The strain along [0001] under uniaxial stress at which the band gap of Sc3BiO6 (R3) reaches 3.08 eV, within 0.01 eV, is determined from PBEsol calculations performed with Quantum ESPRESSO. No settings other than 0, +0.5, +1 and +1.5 % were available for the calculations.

The first run, at +0.5 %, gives 3.04 eV. Being too low, this value is followed by a second run at +1.5 %, which is needed to determine the direction of change and gives 3.09 eV. The tolerance is therefore satisfied, and the search was completed after two runs. By interpolating between the calculated points, a value of precisely 3.08 eV is expected near +1.300 %.